Which biaxial strain in the (0001) plane gives Cd2PI (P3m1) a band gap of 0.627 eV, within 0.004 eV, is the question here, and calculations with HSE06 in PySCF settle it. All calculations start from structures that rev-vdW-DF2 had already relaxed. Runs are available at -2.4, -1.6, -0.8 and 0 % and at no other settings.

The search starts at 0 %, where the result is 0.716 eV.

With the first run at the edge of the range and its value too high, every remaining candidate lies on one side. The search turns to −0.8 % and obtains 0.697 eV.

The direction is right, but the step falls short. At −2.4 %, further along, we obtain 0.630 eV.

This meets the target of 0.627 eV within the tolerance, so no further runs are needed.